## Adjusting share of Sb replaced by Bi to set the mean nearest-neighbour distance of Sb (bcc)

The aim was a mean nearest-neighbour distance of 3.32 Å for Sb (bcc), with a tolerance of 0.01 Å, reached by varying the share of Sb replaced by Bi. All runs were done in VASP at the PBEsol level. Runs were available for 0, 25, 50, 75 and 100 %, and only for these.

The run at 0 % came first and yielded 3.24 Å.
The first run used a setting at one end of the range and gave a value that was too low. The search therefore moved to the only side left and tried 25 %, which gave 3.28 Å.
A straight line through the last two runs reached the target at about 50 %. The nearest available setting was 50 %, which gave 3.32 Å.
With this the target of 3.32 Å was met within the tolerance, and the search stopped.

All runs are collected in the table below, in the sequence in which they were performed.

| share replaced (%) | mean nearest-neighbour distance (Å) |
|---|---|
| 0 | 3.24 |
| 25 | 3.28 |
| 50 | 3.32 |